Problem: at which biaxial strain in the (001) plane does the mean nearest-neighbour distance of InAlSb2 (P-4m2) reach 2.7055 Å, within 0.0010 Å? We answer this with calculations using r2SCAN in VASP. The calculations are limited to the settings -2.25, -1.5, -0.75 and 0 %.

At 0 %, the calculation gives 2.7262 Å.

The value so far is too high. We know that stretching a crystal usually moves its atoms apart. This tells us which side to search. The next setting is -1.5 %, and it gives 2.7120 Å.

The linear estimate is -2.19 %. Of the available settings, -2.25 % is nearest. It yields 2.7050 Å.

This is within the tolerance. The search ends here.